Let's find which share of P replaced by As brings the Young's modulus of Al2In2SbP3 (Amm2) to 78.29 GPa, within 0.50 GPa. The calculations use PBEsol in VASP 6.6.1. We can only run the calculation at a fixed set of settings, namely 0, 33.3, 66.7 and 100 %.

Starting at 33.3 %, the result is 81.37 GPa. That's too high, but one run doesn't tell us which way to go, so we try 0 % next. It gives 85.03 GPa. Using a straight line through the two latest runs, we'd expect the target at about 61 %. We run the nearest setting, 66.7 %, and get 78.13 GPa. Since this is within the tolerance of the target value, there is no need for another run.